## The bulk modulus of crystals of four elements: locating a target value

Which crystal has a bulk modulus of 200.4 GPa, within 7.0 GPa? There are 14 crystals of four elements to choose from. We calculate the bulk modulus for one at a time, with PET-OMat-S in UPET.

The table lists the volume per atom for each candidate. These values come from earlier calculations.

```
candidate            volume per atom (Å³)
Mn2NiSeS2 (P3m1)                   15.523
TaCoNiRu (Pmmm)                    13.111
Ge8Te4SeS3 (R-3m)                  23.864
AlInAsP (Pm)                       24.816
Na2Au2GePb (Cm)                    23.655
TiMn2MoO6 (R3)                     11.756
K2Na4MnCl8 (I4/mmm)                27.697
Cd2Fe3Ni3C2 (P4mm)                 11.530
Nb4Zn3Al6Si3 (Pmm2)                15.454
Mn2CoPdSb2 (R3m)                   18.201
Al3BAsP3 (Pmm2)                    18.981
W3MoSi7Ge (Imm2)                   13.856
CoNi3SiGe (P3m1)                   11.300
Al3NiCuRu (P4mm)                   12.990
```

What do earlier results tell us? For crystals of four elements, the bulk modulus is mostly lower when the volume per atom is larger. We pick candidates with this in mind.

The first candidate is Al3NiCuRu. Its bulk modulus comes out as 151.7 GPa. The value is below the target. The next candidate should have a smaller volume per atom. We take Cd2Fe3Ni3C2, whose volume per atom is 11.530 Å³. The result is 169.4 GPa. The result lies below the target. So we turn to CoNi3SiGe, which has a smaller volume per atom of 11.300 Å³. Its value is 196.0 GPa. The search ends here, since this crystal is the one we looked for.